**The pressure at which ZnCd2SeS2 (P3m1) reaches a target lattice parameter a**

For ZnCd2SeS2 (P3m1), we search for the pressure that gives a lattice parameter a of 4.0138 Å within 0.0060 Å. The calculations use PBEsol in GPAW 26.7.0. Only the settings 0, 1.5, 3, 4.5 and 6 GPa are open to calculation.

The search begins at 0 GPa, where the result is 4.0479 Å.

The value so far is too high. Since pressure usually shortens the lattice parameters, the next run moves to 3 GPa, which gives 3.9812 Å.

A straight line through the last two runs reaches the target at about 1.5 GPa. The nearest available setting is 1.5 GPa, and it gives 4.0132 Å.

The value falls within the tolerance, and the search concludes here.